### Finding the biaxial strain in the (0001) plane that gives ZrHfTi2N4 (R3m) the wanted mean nearest-neighbour distance

For ZrHfTi2N4 (R3m), we search for the biaxial strain in the (0001) plane that gives a mean nearest-neighbour distance of 2.168 Å within 0.001 Å, calculating each setting with PET-OMAD-S in UPET. Keep in mind that calculations are available only at 0, +1, +2 and +3 %, so the answer has to be one of these settings.

Starting at +2 %, we find 2.183 Å. So far the result is too high. Recall that stretching a crystal usually moves its atoms apart. Following that, we try 0 % next and obtain 2.168 Å. This is within the tolerance, so the search stops here.